## Finding a crystal with a set minimum direct gap among crystals of space group Amm2

Of 13 crystals of space group Amm2, we looked for one with a minimum direct gap of 3.6 eV to within 0.2 eV, calculating the minimum direct gap with HSE06@PBE in GPAW 26.7.0 for one candidate at a time. The structures had been relaxed beforehand with PBEsol.

For guidance, the mean atomic mass was already available for every candidate, as listed.

| candidate | mean atomic mass (u) |
|---|---|
| Ag2IBr | 106 |
| RbKTa2O6 | 58 |
| NaNbO3 | 33 |
| ZrHf3O8 | 63 |
| NaLiB2H8 | 5 |
| KNbO3 | 36 |
| K4Ag2BiAs | 82 |
| LiNbO3 | 30 |
| NaLiB2Cl8 | 28 |
| NaLiB2Br8 | 58 |
| Al4As3P | 45 |
| ZrHf3S8 | 74 |
| MgZn2CdSe4 | 73 |

For crystals of space group Amm2, a higher mean atomic mass had mostly come with a smaller minimum direct gap in earlier results, so the search followed that trend. For the first candidate, NaNbO3, the minimum direct gap came out as 4.8 eV. Since the result was too high, we chose Al4As3P, with a higher mean atomic mass of 45 u. It gave 2.1 eV. The linear estimate pointed to a mean atomic mass of about 38 u. Among the remaining candidates, KNbO3 was nearest with 36 u, and it gave 4.6 eV. The search closed after three runs without a result. Judged by the values obtained and the rule guiding the search, the mean atomic mass sought lay between 36 u and 45 u. None of the candidates not yet computed fell within those limits. The closest value was 4.6 eV, for KNbO3.